## Finding a target density in crystals of the Cu3Au type

Among 13 crystals of the Cu3Au type, we look for a density of 9.329 g/cm³ within 0.600 g/cm³. Candidates are run one after another, with r2SCAN in VASP. Known values of the mean atomic mass for the candidates:

| candidate | mean atomic mass (u) |
|---|---|
| Rh3Ir | 125.24 |
| Mg3Sn | 47.91 |
| Ta3Sn | 165.39 |
| K3Sr | 51.23 |
| Cs3Sr | 121.59 |
| CuAu3 | 163.61 |
| CoIr3 | 158.90 |
| FePt3 | 160.27 |
| YSn3 | 111.26 |
| Au3Sn | 177.41 |
| MnCu3 | 61.39 |
| NiAu3 | 162.40 |
| Zn3Au | 98.28 |

In crystals of the Cu3Au type, a higher density mostly goes with a higher mean atomic mass, according to earlier results. This guides the search.

The search begins with CoIr3. The result is 19.746 g/cm³. Since the result is too high, the next candidate has a lower mean atomic mass: MnCu3, at 61.39 u, giving 8.181 g/cm³. Since the result is too low, the next candidate has a higher mean atomic mass: Zn3Au, at 98.28 u, giving 10.986 g/cm³. No crystal was found. The wanted mean atomic mass should fall between 61.39 u and 98.28 u, going by the results and the rule behind the search. None of the remaining candidates falls there. MnCu3 came closest, with 8.181 g/cm³. The target was 9.329 g/cm³.